## Screening of crystals that contain copper for a specified band gap

To find which of 12 crystals that contain copper reaches a band gap of 2.091 eV to within 0.070 eV, candidates were calculated in turn using G0W0@r2SCAN as implemented in VASP 6.6.1. The underlying structures are those obtained from an earlier relaxation with HSE06.

The candidates are listed below together with their known mean atomic masses.

```
candidate,structure,mean atomic mass (u)
InCuSi2O6,R3,33.05
Cu3P,ReO3 type,55.40
CaCu2O2,I4_1/amd,39.83
Al2CuAsSe2,I-4m2,58.40
CdCu2SnSe2S2,C2,72.53
Cu3As,ReO3 type,66.39
GaCuS2,I-42d,49.35
CdCu2SnSe2S2,Fmm2,72.53
CdCu2SnSe2S2,Pc,72.53
ZnCu2SiTe4,I-42m,91.37
CuBS2,I-42d,34.62
CuBSeS,P-4,46.35
```

For crystals that contain copper, earlier calculations indicate that the band gap is mostly smaller where the mean atomic mass is higher. The search made use of this.

For CdCu2SnSe2S2 (C2), the first crystal calculated, the band gap is 0.321 eV. The value being too low, the search turns to InCuSi2O6, which has a lower mean atomic mass (33.05 u). Its calculated value is 2.125 eV. Its result meets the target of 2.091 eV within the tolerance, which identifies it as the crystal sought.